The aim is to find the pressure that brings the density of Ti (fcc) to 4.75 g/cm³, to within 0.02 g/cm³. Calculations use PBE in VASP. We can run at 0, 4, 8 and 12 GPa only.

At 0 GPa, the first result is 4.58 g/cm³. The value so far is too low. Since pressure raises the density, the next run uses 8 GPa, which gives 4.89 g/cm³. A straight line through the last two runs reaches the target at about 4.4 GPa. The nearest available setting is 4 GPa, which gives 4.74 g/cm³. That is close enough to the target of 4.75 g/cm³, and the search stops here.